Among 12 crystals of three elements, one is sought whose band gap equals 2.79 eV to within 0.20 eV. Candidates are calculated one by one with WC in GPAW with local orbitals. The geometries come from an earlier relaxation with PBEsol.

Known values of mean atomic mass for the candidates are listed below.

<table>
<tr><th>candidate</th><th>mean atomic mass (u)</th></tr>
<tr><td>AlInS3 (R3c)</td><td>47.60</td></tr>
<tr><td>NbGaF8 (Cmmm)</td><td>31.46</td></tr>
<tr><td>W3PN2 (R32)</td><td>101.75</td></tr>
<tr><td>MgCd2S3 (P3m1)</td><td>57.55</td></tr>
<tr><td>AlBN2 (R3m)</td><td>16.45</td></tr>
<tr><td>NbTlF8 (Amm2)</td><td>44.93</td></tr>
<tr><td>W3P2N (R32)</td><td>104.58</td></tr>
<tr><td>NbAlF8 (Amm2)</td><td>27.19</td></tr>
<tr><td>TaFeSb (half-Heusler)</td><td>119.52</td></tr>
<tr><td>GaBN2 (R3m)</td><td>27.14</td></tr>
<tr><td>ScNbF8 (Amm2)</td><td>28.98</td></tr>
<tr><td>ZnBeTe2 (P-4m2)</td><td>82.40</td></tr>
</table>

Previous results for crystals of three elements relate the two properties. Those with a higher mean atomic mass mostly have a smaller band gap, and this directs the choice.

Starting with ZnBeTe2, the result is 1.74 eV. Since the value is too low, the search moves to a lower mean atomic mass. MgCd2S3, with 57.55 u, gives 1.47 eV. Contrary to the expected tendency, MgCd2S3 lies further from the target than before. The mean atomic mass alone does not decide the outcome, and the search goes on. To raise the value, a candidate with a lower mean atomic mass is taken: GaBN2, at 27.14 u. The result is 2.81 eV. This crystal fulfils the condition. The search ends after three runs.